Worked solution: matching the mean nearest-neighbour distance of CaRh2 (cubic Laves) by choice of pressure

I search for the pressure at which the mean nearest-neighbour distance of CaRh2 (cubic Laves) comes to 2.7649 Å, accepting a deviation of 0.0030 Å. Each run is a PBE calculation in VASP. I can only carry out calculations at 0, 2.5, 5, 7.5 and 10 GPa and at no other setting.

The first run, at 7.5 GPa, gives 2.7787 Å. 10 GPa is the next setting I try, because the value is too high and pressure usually brings the atoms closer together. It yields 2.7646 Å.

I am now within the tolerance of the target and stop after two runs. Interpolating between the runs, I would expect exactly 2.7649 Å at about 9.95 GPa.